This exercise finds the biaxial strain in the plane normal to [001] giving HgS (zinc blende) a volume per atom of 24.68 Å³, within 0.03 Å³. All runs are LDA calculations in the unnamed plane-wave code. Only the settings -3, -2, -1, -0.5, 0, +0.5, +1.5 and +2.5 % are available for runs.

At 0 %, the first calculation yields 24.54 Å³.
It is known that stretching a crystal usually gives it more volume. The value so far is too low, so the next run uses +2.5 %, with a result of 24.75 Å³.
A straight line through the last two points hits the target at about +1.67 %. At +1.5 %, the closest available, we obtain 24.68 Å³.
With 24.68 Å³ at +1.5 %, the target of 24.68 Å³ is met after three runs.

Below, the runs described above are listed in the order they were made.

<table>
<tr><th>strain (%)</th><th>volume per atom (Å³)</th></tr>
<tr><td>0</td><td>24.54</td></tr>
<tr><td>2.5</td><td>24.75</td></tr>
<tr><td>1.5</td><td>24.68</td></tr>
</table>